Target: change in volume per atom of −3.271 % for ZnNiCu2 (P4/mmm), within 0.100 %. Setting to vary: pressure. Calculations with PBEsol in VASP. Settings are limited to 1.5, 3, 4.5 and 6 GPa. Other values cannot be run.

Started at 4.5 GPa. Result: −2.487 %. Too high. One run does not show which way to go. Second run at 6 GPa: −3.240 %. The result is within the tolerance. The search is finished after two runs.